ScAlIn2N4 (Cm): effective hole mass as controlled by strain along [100] under uniaxial stress

The question addressed here is what strain along [100] under uniaxial stress gives ScAlIn2N4 (Cm) an effective hole mass of 1.281 mₑ, to within 0.020 mₑ. Each step is a calculation with AM05, carried out in VASP 6.6.1. The available settings are limited to -2, -1, 0, +1 and +2 %.

Starting at +2 %, the value obtained is 1.725 mₑ.
The first run used a setting at one end of the available range, and its value was too high. Only settings on one side therefore remain, and the next is +1 %, which gives 1.526 mₑ.
On a straight-line estimate the target falls at about -0.2 %, so the next run is at the nearest setting, 0 %. It gives 1.394 mₑ.
From a linear estimate the target should lie at roughly -0.9 %. The run is made at -1 %, the closest available setting, and returns 1.294 mₑ.
The value is accepted, being within the tolerance, and the search ends.